The effective hole mass of crystals of two elements and a search for a target value

Which of 13 crystals of two elements has an effective hole mass of 0.35 mₑ, within 0.06 mₑ? Calculations in Quantum ESPRESSO with PBE answer this, one candidate after another.

The following table lists the band gap of the candidates. Each value is taken from earlier calculations.

```
candidate,structure,band gap (eV)
BAs,zinc blende,1.2
AlAs,zinc blende,1.5
ScN,P6_3/mmc,0.5
OsAs2,Pnnm,0.6
BaCl2,fluorite,5.5
Si9Pb,I-4,0.5
CuCl,zinc blende,0.5
TlCl,zinc blende,3.3
Si3Ge,P3,0.4
CuI,zinc blende,1.1
CaF2,fluorite,7.1
Si3Ge,P-4m2,0.4
Zr3N4,Fd-3m,0.6
```

Earlier results for crystals of two elements help here. In them, band gap and effective hole mass mostly increase together. The choice of candidate follows from this. First, TlCl is calculated. Its effective hole mass is 1.74 mₑ. The value lies above the target. So the next candidate should have a smaller band gap. We take Si3Ge (P3), whose band gap is 0.4 eV. The result is 0.21 mₑ. Since the result is too low, the next candidate has a larger band gap. It is CuI, whose band gap is 1.1 eV. The calculation gives 0.41 mₑ. The result lies within the tolerance. So this is the crystal sought.